The question addressed is which biaxial strain in the (001) plane brings the maximum zone-centre phonon frequency without LO shift of PbClF (P4/nmm) to 268.1 cm⁻¹, within 0.9 cm⁻¹. Answers are obtained from PBE calculations carried out in VASP 6.6.1. Calculations are available only at the following settings: -3, -1.5, 0, +1.5 and +3 %.

The first run, at 0 %, gives 275.9 cm⁻¹. The result lies above the target. To establish which way to proceed, the calculation is repeated at +1.5 %, with the result 272.0 cm⁻¹. Drawing a straight line through the two most recent points, one expects the target at roughly +3.0 %. The run at +3 %, the nearest available setting, gives 268.6 cm⁻¹. This agrees with the target of 268.1 cm⁻¹ within the tolerance, and the search ends after three runs.